Our aim is a crystal with a volume per atom of 28.3 Å³, within 0.7 Å³, among 13 crystals of space group Cm. We calculate candidates one after the other with optB88-vdW in CP2K.

For every candidate, the mean atomic mass is known in advance. The table lists it.

| candidate | mean atomic mass (u) |
|---|---|
| Si4Ge4SnC | 53 |
| Si3Sn5 | 85 |
| Ga5As2PN2 | 56 |
| Sc2Ge2Te5 | 97 |
| HfSnSe2S2 | 87 |
| TaW3Si5 | 97 |
| Si3Ge7 | 59 |
| Tl3AsSeS2 | 119 |
| WMo2TeO12 | 43 |
| Hf2Sn2Se3S5 | 83 |
| Zr3NbWMoN6 | 61 |
| TaSi2C3 | 46 |
| Si4Ge2SnC3 | 41 |

The search relies on earlier results for crystals of space group Cm, in which a higher mean atomic mass mostly comes with a larger volume per atom. The first candidate is Zr3NbWMoN6, and its volume per atom comes out at 11.6 Å³. Too low. We therefore turn to Tl3AsSeS2, whose mean atomic mass is higher at 119 u, and obtain 28.7 Å³. This crystal is the one the search looks for, so it ends here.